# Picking a crystal from crystals that contain magnesium to match a set maximum zone-centre phonon frequency without LO shift

Question: which of these 11 crystals that contain magnesium reaches a maximum zone-centre phonon frequency without LO shift of 380.0 cm⁻¹, within 20.0 cm⁻¹? I answer it by calculating candidates one by one with r2SCAN in the unnamed code.

Earlier calculations give the volume per atom of each candidate, as listed below.

| candidate | volume per atom (Å³) |
|---|---|
| MgTiTlAg (F-43m) | 19.15 |
| MgSe (NiAs type) | 20.55 |
| MgTa2O6 (C2/m) | 12.36 |
| MgZn3O4 (C2/m) | 9.61 |
| La2MgCdAg4 (P4/mmm) | 23.50 |
| NaMgF3 (cubic perovskite) | 11.75 |
| Mg2ZnSe2S (I-4m2) | 23.87 |
| Mg2SnO4 (Imma) | 11.54 |
| NaMgAs (P4/nmm) | 22.88 |
| MgTiO3 (P4mm) | 12.40 |
| MgGeAsN (P3m1) | 17.95 |

Earlier results for crystals that contain magnesium show that those with a larger volume per atom mostly have a lower maximum zone-centre phonon frequency without LO shift. I use this to choose the next candidate.

I start with Mg2ZnSe2S, whose maximum zone-centre phonon frequency without LO shift comes out as 342.4 cm⁻¹. The result is below the target. Next I try NaMgAs, whose volume per atom is smaller (22.88 Å³), and obtain 315.6 cm⁻¹. The result for NaMgAs moved away from the target, against the rule of thumb. So the volume per atom is not all that counts, and I continue the search. Since that falls short, I pick MgSe, with the smaller volume per atom of 20.55 Å³. Its result is 374.1 cm⁻¹. That matches the target of 380.0 cm⁻¹ within the tolerance, so I stop here.